Finding a crystal with a given mean nearest-neighbour distance among crystals that contain calcium

The question here is which of 11 crystals that contain calcium has a mean nearest-neighbour distance of 3.114 Å, to within 0.050 Å. We calculate the mean nearest-neighbour distance for one candidate at a time with PET-OMAD-S in UPET 0.3.1. The mean atomic mass of all candidates is already available, as shown in the following table.

| candidate | structure | mean atomic mass (u) |
|---|---|---|
| Ca2In | Pnma | 65 |
| CaAl2Ga2 | P-3m1 | 47 |
| SrCa3Br2N2 | Pm | 49 |
| CaGaN | P4/nmm | 41 |
| CaZrPN | R3m | 44 |
| Sr6Ca3La5 | Pm | 96 |
| Sr2CaMoO6 | I4/m | 41 |
| Ca4Li4SbAs2P | Fmm2 | 41 |
| CsCaF3 | cubic perovskite | 46 |
| Ca2SiSnP4 | I-4 | 44 |
| SrCaCd4Sb4 | C2/m | 106 |

Among crystals that contain calcium, a higher mean atomic mass has mostly gone with a larger mean nearest-neighbour distance in earlier results. We use this to choose the next candidate.

For CaGaN, the first candidate, the calculated mean nearest-neighbour distance is 2.027 Å. Too low, then, so we look for a higher mean atomic mass and pick Sr6Ca3La5 (96 u). The result is 3.656 Å. This is above the target, so we move to a crystal with a lower mean atomic mass, namely Ca2In (65 u), which gives 3.251 Å. The linear estimate from the last two results is a mean atomic mass of about 55 u. The closest remaining candidate is SrCa3Br2N2, at 49 u, which gives 2.603 Å. The search has ended without a match. Going by the results so far and the rule that guided the search, the crystal we are after should have a mean atomic mass between 49 u and 65 u, but none of the untried candidates falls in that range. The nearest result was for Ca2In, at 3.251 Å.